## Pressure as a handle on the density of PtS (P4_2/mmc)

The goal is to find the pressure at which the density for PtS (P4_2/mmc) comes to 10.5 g/cm³, within 0.1 g/cm³. I ran PET-MAD-S 1.6 calculations in UPET 0.3.1 at several settings. The calculations can only be done at 0, 4, 8 and 16 GPa. Any answer has to come from that set.

Starting at 0 GPa, the result is 10.1 g/cm³. The current value is too low, and pressure raises the density. That makes 8 GPa the sensible next step. It gave 10.8 g/cm³. From the last two runs, a linear estimate gives about 4.6 GPa. The next run is at 4 GPa, the closest setting available, and it gives 10.4 g/cm³. That sits within the tolerance of the target, so no further runs are needed. Total: three runs.